The mean nearest-neighbour distance of Ti2CuAg (P4mm) as a function of biaxial strain in the (001) plane

Using PBE in VASP, we search for the biaxial strain in the (001) plane that gives Ti2CuAg (P4mm) a mean nearest-neighbour distance of 2.697 Å, within a tolerance of 0.001 Å. In this set of calculations, runs are possible at -0.75, 0, +0.75 and +1.5 % and nowhere in between.

We start at 0 % and get 2.703 Å. So far the result is too high. We know that stretching a crystal usually moves its atoms apart. That points us to −0.75 %, and this run gives 2.698 Å. That meets the target, so we stop after two runs.